Calculations with TPSS in Quantum ESPRESSO 7.5 were run on one candidate at a time to find which of 16 crystals of space group P3m1 had a band gap of 1.317 eV, within 0.100 eV. The geometries had been relaxed with a different method, PBE, prior to these calculations.

Each candidate is listed below with its mean atomic mass, which was known before the search.

\begin{tabular}{lr}
\hline
candidate & mean atomic mass (u) \\
\hline
MgZn2O3 & 33.84 \\
AlB5N6 & 13.76 \\
LaAlO3 & 42.78 \\
Si3C5 & 18.04 \\
ScB5N6 & 15.25 \\
Ta2NbVC2 & 88.30 \\
TiTaNb4N6 & 57.04 \\
WMoN2 & 76.95 \\
LaYO3 & 55.16 \\
BaSr2Ti3O9 & 40.01 \\
TaNbN2 & 75.47 \\
TiTaNbC3 & 59.63 \\
MgSiN2 & 20.10 \\
CdSiN2 & 42.13 \\
Ta2NbVSi2 & 93.65 \\
HfSiC2 & 57.65 \\
\hline
\end{tabular}

Earlier results for crystals of space group P3m1 showed that those with a higher mean atomic mass mostly had a smaller band gap. This guided the choice of candidates.

The search began with TaNbN2, whose band gap came out as 0.000 eV. The result was below the target, so the next candidate had a lower mean atomic mass. This was TiTaNb4N6 (57.04 u), which gave 0.000 eV. Being too low, the value called for a crystal with a lower mean atomic mass. MgZn2O3, at 33.84 u, was chosen and gave 1.310 eV. This crystal was within the tolerance of the target, and the search ended after three runs.